### Searching crystals of space group Cmmm that contain platinum for a crystal with the longitudinal speed of sound I need

The search covers 15 crystals of space group Cmmm that contain platinum, looking for a longitudinal speed of sound of 5.1 km/s within 0.1 km/s, and each candidate is calculated individually with MACE-MPA-0 in MACE.

For each candidate, the mean nearest-neighbour distance is known from previous calculations and is shown below.

| candidate | mean nearest-neighbour distance (Å) |
|---|---|
| MnNi5Pt2 | 2.591 |
| Fe5Pt2Os | 2.630 |
| MnFeNiPt | 2.572 |
| Al4Ni3Pt | 2.517 |
| Ni2PdPt | 2.630 |
| Al4CoPtIr2 | 2.550 |
| Cu5Pt | 2.584 |
| MnFePdPt | 2.628 |
| ScNi2Pt3 | 2.585 |
| Fe7Pt | 2.507 |
| Fe5CuPt2 | 2.623 |
| ScNiPt4 | 2.615 |
| Al6NiPt2Ru3 | 2.571 |
| Fe3Co4Pt | 2.475 |
| Fe5NiPt2 | 2.615 |

The choice of candidates is guided by earlier results for crystals of space group Cmmm that contain platinum, in which a larger mean nearest-neighbour distance has mostly gone together with a lower longitudinal speed of sound. For the first candidate, Al6NiPt2Ru3, the calculated longitudinal speed of sound is 6.0 km/s. Being too high, this calls for a candidate with a mean nearest-neighbour distance that is larger. Fe5Pt2Os, at 2.630 Å, gives 4.7 km/s. Being too low, this calls for a candidate with a mean nearest-neighbour distance that is smaller. MnNi5Pt2, at 2.591 Å, gives 5.1 km/s. That matches the target of 5.1 km/s, and the search ends after three runs.